Aim of this series: the share of Se replaced by Te giving Ge4Se3S (Pm) a density of 5.06 g/cm³ within 0.02 g/cm³, found from runs with rVV10 in VASP. Only the settings 0, 33.3, 66.7 and 100 % were available for runs.

Started at 33.3 %. Result: 4.91 g/cm³. Too low. With only one point the direction was not known, so a second run followed at 0 %, giving 4.78 g/cm³. A linear estimate placed the target at about 72 %. The run was made at 66.7 % instead, as the nearest possible setting, and gave 5.05 g/cm³. This result was close enough to the target of 5.06 g/cm³, within the tolerance, and the search was finished.